### Finding the right share of Zr replaced by Sn for a target band gap in Zr3GeO8 (I-42m)

Using PBEsol in VASP 6.6.1, I looked for the share of Zr replaced by Sn at which the band gap of Zr3GeO8 (I-42m) equals 0.9 eV to within 0.2 eV. Only the following settings could be computed: 0, 33.3, 66.7 and 100 %.

At 33.3 %, the result is 2.5 eV. The result is too high, and I do not yet know which way to turn. At 66.7 %, I get 2.1 eV.

The direction was right, the distance too short. At 100 %, further on, I get 1.0 eV. That result lies within the tolerance, so three runs were all it took.